Solution: choosing among crystals of two elements by volume per atom

Out of 14 crystals of two elements, we want the one with a volume per atom of 17.569 Å³, within 0.300 Å³. Calculations use Tersoff in LAMMPS 22 Jul 2025 and treat one candidate at a time. The following table gives the known mean atomic mass of each candidate.

| candidate | structure | mean atomic mass (u) |
|---|---|---|
| Si7Ge | R3 | 34 |
| Si3Ge2 | C2/m | 46 |
| Si2Ge | I-4m2 | 43 |
| SiO2 | Fd-3m | 20 |
| SiC2 | P-3m1 | 17 |
| SiGe | I2_12_12_1 | 50 |
| SiGe7 | P-43m | 67 |
| SiGe | Pnma | 50 |
| SiO2 | P6_422 | 20 |
| Si3Ge5 | R3m | 56 |
| Si5Ge7 | P3m1 | 54 |
| Si5Ge | Pm | 36 |
| Si7C | P3m1 | 26 |
| SiGe | wurtzite | 50 |

Previous results for crystals of two elements indicate that the volume per atom is mostly larger when the mean atomic mass is higher. That helps us choose among the candidates.

1. We start with SiGe (wurtzite) and obtain 21.272 Å³.
2. The value exceeds the target, so Si7Ge, with a lower mean atomic mass of 34 u, comes next and gives 18.582 Å³.
3. A linear estimate from the last two points suggests a mean atomic mass near 28 u. The closest remaining candidate is Si7C, at 26 u, which gives 17.459 Å³.

We have found the crystal we were looking for, after three runs.